The aim is to find, by calculation with MS2 in GPAW, the pressure for which the lattice parameter c of MoSi2 (I4/mmm) equals 7.8183 Å within 0.0060 Å. Calculations are available at 0, 4, 8 and 12 GPa and at no other settings.

Starting at 0 GPa gives a value of 7.8564 Å. So far the result is too high. It is known that pressure usually shortens the lattice parameters, and this points the search toward 4 GPa. The value there is 7.8160 Å. Since this falls within the tolerance, the search is complete. Exactly 7.8183 Å would, by interpolation, correspond to roughly 3.77 GPa.